**Finding the pressure that gives GaIn2Sb2As (P3m1) a chosen maximum zone-centre phonon frequency without LO shift**

Which pressure gives GaIn2Sb2As (P3m1) a maximum zone-centre phonon frequency without LO shift of 223.42 cm⁻¹, within 1.00 cm⁻¹? Calculations with PBE, carried out in VASP 6.6.1, settle this. No settings other than 0, 1.5, 3, 4.5 and 6 GPa can be run.

The search begins at 1.5 GPa, which yields 210.31 cm⁻¹.

The target lies above this value. A second run at 4.5 GPa is needed to see which way the value moves. It returns 222.96 cm⁻¹.

This meets the target of 223.42 cm⁻¹ within the tolerance. Two runs were needed in total.